The question was at which share of Pd replaced by Rh the longitudinal speed of sound of Pd (fcc) would reach 5.2 km/s, within 0.1 km/s, and we answered it with PBEsol calculations in Quantum ESPRESSO. Only the settings 0, 25, 50, 75 and 100 % are admissible for the calculations.

At 100 %, the starting point, the calculation gave 6.5 km/s. That first run, at the outermost setting, gave a value that was too high. Nothing lay past it, so we went the other way to 75 %, and the result was 6.0 km/s. Going by a straight line through the two latest results, the target sat at roughly 35 %. The closest setting on offer was 25 %, which came out at 5.2 km/s. That was within the tolerance, so we stopped there.

For reference, this is every run we made, listed in the order we made them.

```
share replaced (%),longitudinal speed of sound (km/s)
100,6.5
75,6.0
25,5.2
```